# Search for the strain along [110] under uniaxial stress that sets the band gap of ZrSO (P4/nmm)

This section searches for the strain along [110] under uniaxial stress that gives ZrSO (P4/nmm) a band gap of 0.65 eV, with a tolerance of 0.01 eV. All runs use PBEsol, as implemented in Elk 10.4.9. The available settings are limited to 0, +1, +2 and +3 %.

The search begins at 0 %, with a result of 0.59 eV. The value from the first run, at the end of the range, is too low. The search therefore continues on the one remaining side with +1 %, which yields 0.62 eV.

From a linear estimate through the last two points, the target lies at about +2.0 %. The run at the nearest available setting, +2 %, gives 0.65 eV. The result lies within the tolerance, so the search stops here.